For FeCo3 (Cmmm), we search for the biaxial strain in the (001) plane that brings the density to 8.67 g/cm³, accepting any result within 0.02 g/cm³. All runs use MEAM in LAMMPS. Runs are available at -1.2, 0, +1.2 and +2.4 % and at no other settings.

The search opens with a run at +1.2 %, which gives 8.43 g/cm³. The value obtained so far is too low. Since stretching a crystal usually lowers its density, the next run uses -1.2 %, which gives 8.67 g/cm³. With this result inside the tolerance, we stop after two runs.